Using PBE in GPAW 26.7.0, we search for the biaxial strain in the (110) plane at which the density of Si3Sn (P-4m2) comes to 3.57 g/cm³, allowing a deviation of 0.01 g/cm³. We can run the calculation only at -1, 0, +1 and +2 %.

At 0 %, the starting point, the calculation yields 3.53 g/cm³.

The value so far is too low. Since stretching a crystal usually lowers its density, the next run moves to -1 %, which gives 3.57 g/cm³.

With this value inside the tolerance, the search stops. It takes two runs in all.